The task is to find, among 10 crystals of space group Cmmm that contain silicon, a crystal with a density of 10.09 g/cm³, to within 0.20 g/cm³, calculating one candidate at a time with PBEsol in GPAW 26.7.0.

To guide the choice, this is the mean atomic mass of every candidate, already known:

```
candidate,mean atomic mass (u)
VSi,39.51
CoMoSi4,44.54
TaSi,104.52
ZrTi2Si2Ge,52.63
Co3NiSi8,38.35
ZrSiO4,30.55
Ba3SrSi8,60.36
HfSi,103.29
SiSn3O8,42.68
NbSi,60.50
```

So, going by earlier results for crystals of space group Cmmm that contain silicon, a higher mean atomic mass mostly means a higher density, and that is how the candidate is chosen.

1. We start with SiSn3O8, and its density comes out as 6.46 g/cm³.
2. We're below the target, so we pick HfSi, whose mean atomic mass of 103.29 u is higher. That gives 10.04 g/cm³.

With that result, close to 10.09 g/cm³, this crystal is the one the search was looking for.